Which of 14 crystals that contain nitrogen reaches a mean nearest-neighbour distance of 1.7770 Å within 0.0200 Å? We answer this by calculating each candidate in turn with LDA in Quantum ESPRESSO.

For every candidate, we know the mean atomic mass in advance, as the table shows.

```
candidate  structure  mean atomic mass (u)
ZrHfAlN3        P3m1                 56.45
YGaN2           P3m1                 46.66
YScN2           R-3m                 40.47
ZrTiMo2N4       Pmm2                 48.38
Ca2TiGeN4        I-4                 32.09
ZnSiN2           R3m                 30.37
Nb2N           P-31m                 66.61
Zr5Hf3N8        P3m1                 68.98
Hf3Si3N8        Imm2                 52.27
YSc2N3        I4/mmm                 36.81
HfTiN2          C2/m                 63.59
Ti3NbN4         R-3m                 36.57
Hf4NbN5       I4/mmm                 87.69
Y3InN4          Cmmm                 54.70
```

Earlier results for crystals that contain nitrogen show that those with a higher mean atomic mass mostly have a larger mean nearest-neighbour distance. This guides the choice of candidates.

Our first calculation, on HfTiN2, returns 2.1261 Å.

Too high. The next candidate, Ca2TiGeN4, has a lower mean atomic mass (32.09 u) and yields 1.9934 Å.

Since the value lies above the target, we choose a lower mean atomic mass and calculate ZnSiN2 (30.37 u), which gives 1.7648 Å.

The search therefore ends with this crystal after three runs.